To find which of 11 crystals of space group I-42m reaches a minimum direct gap of 0.655 eV to within 0.100 eV, candidates were calculated in turn using r2SCAN+rVV10 as implemented in VASP. The atomic positions and cell shapes had been optimized beforehand with PBE. The mean atomic mass of each candidate is already known and is listed in the following table.

| candidate | mean atomic mass (u) |
|---|---|
| TiCdCu2Te4 | 100 |
| LaYAl2O6 | 38 |
| KLaTi2O6 | 37 |
| NaMn2InTe4 | 95 |
| NaMn2InSe4 | 70 |
| CdCu2SiTe4 | 97 |
| NaMn2InS4 | 47 |
| Tl2CdSnTe4 | 144 |
| Zr3GeO8 | 40 |
| GeSn3O8 | 46 |
| LaScAl2O6 | 33 |

For crystals of space group I-42m, earlier calculations indicate that the minimum direct gap is mostly smaller where the mean atomic mass is higher. The search made use of this. For LaScAl2O6, the first crystal calculated, the minimum direct gap is 3.464 eV. The value being too high, the search turns to TiCdCu2Te4, which has a higher mean atomic mass (100 u). Its calculated value is 0.633 eV. This crystal is therefore the one that was sought, and the search ended there.